This search looks for a density of states near the Fermi level of 0.29 states/eV per atom, within 0.01 states/eV per atom, among 14 crystals of space group C222. Each candidate is calculated in turn, using r2SCAN in the unnamed code.

The table lists the mean atomic mass of each candidate. These values are already known.

```
candidate  mean atomic mass (u)
GaInSb2                  107.02
Ti2WSi6                   49.79
AuPdSn8                  125.31
NbMo2Si6                  50.37
Ti2NbGe6                  69.38
Ga8AuSb                   87.65
AuPtSn8                  134.17
Nb2CrSi6                  45.15
Ti2MoSi6                  40.02
CuAgSn8                  112.11
ZnPtSn8                  121.01
HfNb2Si6                  59.20
TiV2Si6                   35.36
TiMo2Si6                  45.36
```

The choice follows a trend seen in earlier results for crystals of space group C222. When the mean atomic mass is higher, the density of states near the Fermi level is mostly higher too.

1. First we calculate GaInSb2. The density of states near the Fermi level is 0.37 states/eV per atom.
2. This is too high. So a crystal with a lower mean atomic mass is next: HfNb2Si6, with 59.20 u. It gives 0.21 states/eV per atom.
3. A straight line through the last two results points to a mean atomic mass of about 83.11 u. So Ga8AuSb, with 87.65 u, is next. This gives 0.30 states/eV per atom.

This crystal is the match. The search took three runs.